### Finding the biaxial strain in its plane for a set film height in WMoS4 (single layer)

The search varies the biaxial strain in its plane until the film height of WMoS4 (single layer) matches 3.07 Å within 0.01 Å, using PBEsol in GPAW. Runs are possible at -1.5, 0, +1.5 and +3 % only.

The first run, at 0 %, gives 3.13 Å. The value is too high, and a single run gives no direction, so the next run uses -1.5 %. It yields 3.16 Å. A straight line through the two latest results meets the target near +3.0 %. The closest available setting is +3 %, which gives 3.06 Å. This meets the target of 3.07 Å within the tolerance, so no further run follows.